Using PW91 in SIESTA, we go through 10 crystals that contain tantalum one at a time, looking for a density of states near the Fermi level of 0.56 states/eV per atom within 0.04 states/eV per atom.

Here is the volume per atom for each candidate, taken from earlier calculations.

| candidate | structure | volume per atom (Å³) |
|---|---|---|
| TaO2 | rutile | 11.95 |
| TiTaN | Cmmm | 13.06 |
| Hf2TaC2N | P-3m1 | 11.85 |
| Ta2PtW | P4/mmm | 16.99 |
| TaN | P-62m | 11.54 |
| TaNbC2 | P4/mmm | 11.29 |
| TaCrN2 | Imm2 | 9.75 |
| TaAlWC | R3m | 14.33 |
| TaV2 | cubic Laves | 15.18 |
| Ta7W | P2/m | 17.97 |

Earlier results for crystals that contain tantalum show that those with a larger volume per atom mostly have a higher density of states near the Fermi level. We use this to guide the choice.

We begin with Ta2PtW, which gives 0.79 states/eV per atom. Since the result is above the target, we pick TaV2, with a smaller volume per atom of 15.18 Å³. Result: 1.35 states/eV per atom. For TaV2, the value went the wrong way despite the rule of thumb. Clearly the volume per atom does not decide everything, and the search continues. Since the result is above the target, we pick TaCrN2, with a smaller volume per atom of 9.75 Å³. Result: 0.53 states/eV per atom. Close enough to 0.56 states/eV per atom. This crystal is the one we were after.